Which of 10 crystals that contain silver has a band gap of 0.939 eV, within 0.040 eV? The band gap is calculated with PBE in the unnamed plane-wave code, one candidate at a time. The table below gives the mean nearest-neighbour distance of every candidate, taken from earlier calculations.

| candidate | mean nearest-neighbour distance (Å) |
|---|---|
| Cu2Ag2SO (Cmm2) | 1.9873 |
| ZnAg6Si (Pmm2) | 2.7838 |
| AgGaS2 (I-42d) | 2.3794 |
| TaAg2AsO6 (R-3) | 1.9949 |
| MgAg (CsCl type) | 2.8893 |
| CuAg3I4 (P-43m) | 2.7300 |
| AgBiO2 (R-3m) | 2.1588 |
| AlGaAg2Se4 (I-4) | 2.4923 |
| AgRe2 (Cmmm) | 2.7130 |
| Ga4FeAgSe8 (C2) | 2.4363 |

For crystals that contain silver, earlier results show that the band gap is mostly smaller where the mean nearest-neighbour distance is larger. This helps in choosing which candidate to try. The first candidate is MgAg. Its band gap comes out as 0.000 eV. That is too low, so the next candidate has a smaller mean nearest-neighbour distance: AgGaS2, with 2.3794 Å. It gives 0.916 eV. The result meets the target value 0.939 eV. This crystal is the one sought, found after two runs.